## Adjusting pressure to reach a chosen mean nearest-neighbour distance in SiC (zinc blende)

This search looks for the pressure at which SiC (zinc blende) reaches a mean nearest-neighbour distance of 1.8604 Å, within 0.0020 Å. I ran the calculations with PBEsol in Quantum ESPRESSO 7.5. I can only run calculations at the following settings: 0, 5, 10 and 20 GPa.

I started at 5 GPa and obtained 1.8729 Å. At this point the result is too high. I know that pressure usually brings the atoms closer together, so the next setting to try is 20 GPa. It gave 1.8381 Å. A straight line through the last two runs reaches the target at about 10.4 GPa. The nearest available setting is 10 GPa, which gave 1.8604 Å. The result lies within the tolerance of the target, so no further runs are needed.